### Screening films with (11-20) faces for a target ionisation energy

Which of 11 films with (11-20) faces has an ionisation energy of 4.92 eV, to within 0.10 eV? The ionisation energy is calculated with PBE in GPAW 26.7.0, one candidate at a time.

Earlier calculations have provided the band gap for every candidate. These are collected in the following table.

<table>
<tr><th>candidate</th><th>crystal structure</th><th>film</th><th>band gap (eV)</th></tr>
<tr><td>ZnSnAsP(11-20)</td><td>R3m</td><td>8.3 Å</td><td>0.372</td></tr>
<tr><td>TiSiC2(11-20)</td><td>P6_3mc</td><td>8.1 Å</td><td>0.620</td></tr>
<tr><td>GaCuS2(11-20)</td><td>P3m1</td><td>7.6 Å</td><td>0.727</td></tr>
<tr><td>SrPbCl4(11-20)</td><td>R-3m</td><td>7.5 Å</td><td>3.472</td></tr>
<tr><td>Mg2ZnTe2S(11-20)</td><td>P3m1</td><td>6.5 Å</td><td>2.065</td></tr>
<tr><td>SrCuP(11-20)</td><td>P6_3/mmc</td><td>6.2 Å</td><td>0.382</td></tr>
<tr><td>LiNbS3(11-20)</td><td>R3c</td><td>6.3 Å</td><td>1.135</td></tr>
<tr><td>Rb2PdC2(11-20)</td><td>P-3m1</td><td>10.9 Å</td><td>1.006</td></tr>
<tr><td>In2AsP(11-20)</td><td>R3m</td><td>4.3 Å</td><td>1.683</td></tr>
<tr><td>Cd2TeSe(11-20)</td><td>P3m1</td><td>9.1 Å</td><td>1.482</td></tr>
<tr><td>ZnCdTeSe(11-20)</td><td>R3m</td><td>8.8 Å</td><td>1.443</td></tr>
</table>

We are guided by earlier results for films with (11-20) faces: within this group, a larger band gap mostly goes with a higher ionisation energy.

We begin with SrPbCl4(11-20), and its ionisation energy is found to be 6.27 eV. The result is above the target. The next candidate should have a smaller band gap, and Mg2ZnTe2S(11-20), at 2.065 eV, gives 5.67 eV. That is too high, so we turn to a crystal with a smaller band gap: Cd2TeSe(11-20), whose band gap is 1.482 eV. It gives 5.59 eV. To bring the value down, we move to LiNbS3(11-20), whose band gap of 1.135 eV is smaller. Its result is 6.11 eV. Contrary to the rule of thumb, LiNbS3(11-20) takes us further from the target. Clearly the band gap does not settle the matter alone, and we continue. Since the value is too high, we choose ZnSnAsP(11-20), with a smaller band gap of 0.372 eV, and obtain 4.90 eV. So this is the crystal we were seeking, and no further candidates need be examined.